For Li2TaNbO6 (I4mm), the mean nearest-neighbour distance depends on the biaxial strain in the (001) plane. Using PBEsol in Quantum ESPRESSO 7.5, we search for the biaxial strain in the (001) plane that gives 1.9352 Å, within 0.0008 Å. Consider only -0.75, 0, +0.75 and +1.5 %, since runs at any other setting are not possible here.

A first calculation at 0 % gives 1.9293 Å. With the value too low, the next setting is chosen on the side indicated by the fact that stretching a crystal usually moves its atoms apart. This is +0.75 %, and the result is 1.9349 Å. This meets the target of 1.9352 Å within the tolerance. The search ends after two runs.